The task is to find, among 11 crystals that contain silicon, one whose minimum direct gap equals 4.399 eV to within 0.200 eV. Candidates are calculated one after another with WC, using Quantum ESPRESSO 7.5. The crystal structures used here had previously been relaxed with PBEsol.

As a guide, the following table gives the mean atomic mass of each crystal, already known.

| candidate | mean atomic mass (u) |
|---|---|
| SiGeO4 (Cmmm) | 27.5 |
| Zr3Si3N8 (P-6) | 33.6 |
| Y2SiGeO7 (Cm) | 35.5 |
| SiGe (wurtzite) | 50.4 |
| SiGeN2O (Cm) | 28.9 |
| Si3N4 (P6_3/m) | 20.0 |
| SiGe (Pm) | 50.4 |
| SiO2 (P3_221) | 20.0 |
| SnSiO4 (C2) | 35.1 |
| Si2PbC3 (P3m1) | 49.9 |
| ZrSiC2 (R3m) | 35.8 |

Earlier results for crystals that contain silicon show that those with a higher mean atomic mass mostly have a smaller minimum direct gap, and this guides the choice among the candidates.

1. The first candidate is ZrSiC2, whose minimum direct gap comes out as 0.967 eV.
2. With the value below the target, Si3N4 is chosen for its lower mean atomic mass of 20.0 u. Its result is 4.420 eV.

This is the crystal the search was meant to find, and it took two runs to reach it.